Search over pressure for NaBr (rock salt). Goal: Poisson's ratio = 0.29 within 0.01. Runs: PET-OMAD-S, UPET. Runs are available only at 0, 2, 4 and 6 GPa.

First run at 0 GPa gives 0.25.

Result of the first run is below the target. That run already sat at the limit of the range, so the search can only move one way. 2 GPa gives 0.29. This is within the tolerance around the target of 0.29, so the search ends here after two runs.